We look for the pressure that gives Re (hcp) a volume per atom of 14.266 Å³, within 0.020 Å³. Each run is a PBEsol calculation in GPAW 26.7.0. You can run the calculation at 0, 2.5, 5, 7.5 and 10 GPa, but at no other setting.

Run 1 is at 0 GPa. We get 14.541 Å³. The current value is too high. Because pressure lowers the volume per atom, the next setting is 5 GPa. This run gives 14.362 Å³. A linear estimate from the last two runs gives about 7.7 GPa. The nearest setting available is 7.5 GPa. There we get 14.277 Å³. This is close enough to 14.266 Å³. We stop after three runs.